## Matching a required density of TiIr (CsCl type) through the pressure

I wanted to know at which pressure the density of TiIr (CsCl type) would come to 14.01 g/cm³, within 0.03 g/cm³. This was worked out with PBEsol calculations in GPAW. Calculations could be done only for the settings 0, 4, 8 and 12 GPa, and no values between or beyond these were available.

The search began at 0 GPa, with a result of 13.58 g/cm³.
At this point the value was too low. From physics, pressure raises the density. Following this, 4 GPa was run next and gave 13.80 g/cm³.
A linear estimate based on the last two runs gave about 7.8 GPa. The run at the nearest available setting, 8 GPa, gave 14.01 g/cm³.
This was within the tolerance of the target, so the search ended.